Which of the point defects in crystals that contain carbon has the wanted maximum gap near the Fermi level

The task: find, among 11 point defects in crystals that contain carbon, a crystal whose maximum gap near the Fermi level equals 2.176 eV to within 0.070 eV. PBEsol calculations in VASP handle one candidate at a time. We start from the distance to the site's neighbours of the candidates, which earlier calculations provide and the following table shows.

```
candidate  crystal structure                      defect  mean distance to neighbours (Å)
Ag2CO3                P2_1/m  Mg-doped, cell of 36 atoms                            2.000
CsBC7                   Amm2                     14.3% P                            1.700
Si4GeC5                 Imm2                     12.5% B                            1.731
SiPbC2                 P-4m2  In-doped, cell of 32 atoms                            2.204
CsCSN                   Pnma                       25% B                            1.316
TiSi5C6                 P3m1                       20% P                            1.859
BC2N                    Pmm2  Al-doped, cell of 32 atoms                            1.789
Sr2SiCN4                C2/m  Ga-doped, cell of 32 atoms                            1.729
Sr2CN2Cl2               C2/m                       25% S                            1.728
AlAuC2N4                C2/m                     16.7% B                            1.341
CaC2                    C2/c   P-doped, cell of 24 atoms                            1.620
```

Among point defects in crystals that contain carbon, a larger distance to the site's neighbours mostly goes with a smaller maximum gap near the Fermi level, according to earlier results. This guides our choice of candidates.

We start with Al-doped BC2N, which gives 1.077 eV.

We need a smaller distance to the site's neighbours and take P-doped CaC2, with 1.620 Å. It returns 1.210 eV.

Since the value is too low, we choose AlAuC2N4 with 16.7% B, with a smaller distance to the site's neighbours of 1.341 Å, and obtain 2.188 eV.

With this the target 2.176 eV is reached, and this crystal is our answer. The search uses three runs.